We look for the share of La replaced by Y at which LaN (rock salt) has a lattice parameter a of 5.08 Å. A difference of 0.02 Å is allowed. The runs use PBEsol in Quantum ESPRESSO. We can only run the calculation at 0, 25, 50, 75 and 100 %. No other settings are available.

At 100 %, the first run gives 4.86 Å.
We started at an extreme setting. The value there is too low. This leaves settings on one side only. Next comes 75 %, with a result of 4.97 Å.
A linear estimate puts the target at about 50 %. We choose the nearest setting, 50 %. The run gives 5.07 Å.
The result lies within the tolerance of the target value. We stop.